This entry records a search for the biaxial strain in the (111) plane that brings the maximum zone-centre phonon frequency without LO shift of SiGe3C4 (P-43m) to 808 cm⁻¹, with a tolerance of 5 cm⁻¹. Each run uses PBEsol in Quantum ESPRESSO. Calculations are available only at -3, -1.5, 0, +1.5 and +3 %.

The initial calculation, at -3 %, returns 837 cm⁻¹.

With the first result too high at an end of the range, only one side of the settings was left to try. Setting -1.5 % came next and yielded 806 cm⁻¹.

The result is within the tolerance, and no further runs are needed.